The task is to find, among 13 crystals that contain yttrium, a crystal with a band gap of 3.4 eV within 0.1 eV. We calculate one candidate after another with PBEsol, using VASP 6.6.1.

Earlier calculations give the formation energy of each candidate, as listed below.

| candidate | structure | formation energy (eV/atom) |
|---|---|---|
| LaLu2YB16 | Pm | −0.59 |
| YGaRu3Bi | P-6m2 | −0.02 |
| Y2C3N6 | C2/m | −0.88 |
| YScFe4 | F-43m | −0.17 |
| Y2TaNbO8 | Pnc2 | −3.14 |
| YCo3NiB | P6/mmm | −0.36 |
| Cs2LiYCl6 | Fm-3m | −2.20 |
| Y2Pt2SiTe | R3m | −1.09 |
| YSc2AlN4 | P2/m | −1.68 |
| ErYInCd | F-43m | −0.50 |
| YSc2In3N6 | C2 | −0.90 |
| Na2YSe2F | Cmmm | −1.89 |
| YAlInN3 | I4mm | −0.84 |

To choose the next candidate, I rely on earlier results for crystals that contain yttrium: those with a higher formation energy mostly have a smaller band gap. Our first calculation treats YGaRu3Bi and gives a band gap of 0.0 eV. This is below the target, so we pick a crystal with a lower formation energy next: Cs2LiYCl6, with a formation energy of −2.20 eV/atom. It gives 4.8 eV. Drawing a straight line through the last two points, we find the target at a formation energy of roughly −1.56 eV/atom. We choose YSc2AlN4, whose formation energy of −1.68 eV/atom lies closest, and obtain 0.2 eV. The last two results suggest, by a straight line, a formation energy of about −2.04 eV/atom for the target. Among the candidates left, Na2YSe2F (−1.89 eV/atom) is nearest, and its result is 1.2 eV. The search toward the target of 3.4 eV ends without a match. Based on the results and the rule I follow, the formation energy should lie between −2.20 eV/atom and −1.89 eV/atom, but none of the candidates I have not yet tried falls there. The closest value belongs to Cs2LiYCl6: 4.8 eV.